We seek the pressure at which TaPbSe2 (P-6m2) has a density of 9.31 g/cm³, within 0.03 g/cm³. The calculations use PET-MAD-S 1.6 in UPET. Only the following settings can be computed: 0, 1, 2, 3 and 4 GPa.

The search begins at 0 GPa. This gives 9.14 g/cm³. The value so far is too low. We know that pressure raises the density. The next setting is therefore 1 GPa. It gives 9.30 g/cm³. This is within the tolerance. The search ends.